**Finding among crystals that contain aluminium a crystal with a target band gap**

The exercise asked which of 11 crystals that contain aluminium had a band gap of 3.0 eV, within 0.1 eV. The band gap was calculated with PBE in VASP, one candidate at a time.

Before the search, we gathered the formation energy of each candidate from earlier calculations:

| candidate | structure | formation energy (eV/atom) |
|---|---|---|
| SmAlGe | I4_1md | −0.584 |
| TaNbAl6 | C2/m | −0.377 |
| TiAl2Ni2W | Imm2 | −0.380 |
| AlInAg2O4 | P1 | −1.472 |
| AlGa2P3 | P-3m1 | −0.113 |
| AlBP2 | P-4m2 | −0.265 |
| YSc2Al2P5 | R3m | −0.989 |
| CaAl2S4 | spinel | −1.247 |
| Al2CdSe4 | spinel | −0.770 |
| Al4SbAs2P | Cm | −0.404 |
| Lu2YAl3O9 | Cmmm | −3.161 |

Among crystals that contain aluminium, earlier results showed that the band gap was mostly smaller where the formation energy was higher. The search followed this trend. Starting with Al2CdSe4, we found a band gap of 1.2 eV. The value lay below the target, so the search moved to a lower formation energy. For AlInAg2O4, with −1.472 eV/atom, the calculation gave 0.8 eV. Against expectation, AlInAg2O4 took the result further from the target. This showed that more than formation energy was involved, and the search continued. Since the value was below the target, the search moved to a lower formation energy with Lu2YAl3O9, at −3.161 eV/atom, which gave 3.0 eV. The result was within the tolerance of the target, which identified this crystal as the one sought.